Target: a band gap of 2.70 eV within 0.10 eV, among 10 crystals of space group I-4. Each candidate is calculated in turn with vdW-DF-C09 in SIESTA. Earlier calculations give the following values of formation energy for the candidates:

```json
[
  {"candidate": "GaIn4N5", "formation energy (eV/atom)": -0.2834},
  {"candidate": "GaIn4Sb5", "formation energy (eV/atom)": -0.0626},
  {"candidate": "LiH2N", "formation energy (eV/atom)": -0.6710},
  {"candidate": "AlPSe4", "formation energy (eV/atom)": -0.3613},
  {"candidate": "GaIn4P5", "formation energy (eV/atom)": -0.2065},
  {"candidate": "LiIn2AgTe4", "formation energy (eV/atom)": -0.3534},
  {"candidate": "Ca2TiGeN4", "formation energy (eV/atom)": -1.3814},
  {"candidate": "GaIn4As5", "formation energy (eV/atom)": -0.2171},
  {"candidate": "GaInTe5", "formation energy (eV/atom)": -0.2014},
  {"candidate": "AlGaSe5", "formation energy (eV/atom)": -0.4978}
]
```

Earlier results for crystals of space group I-4 show that a higher formation energy mostly goes with a smaller band gap. This guides the choice among the candidates.

1. GaIn4N5 comes first and gives 0.00 eV.
2. This is too low, so a crystal with a lower formation energy comes next: Ca2TiGeN4, with −1.3814 eV/atom. It gives 2.67 eV.

The result is within the tolerance, and this crystal is the one sought.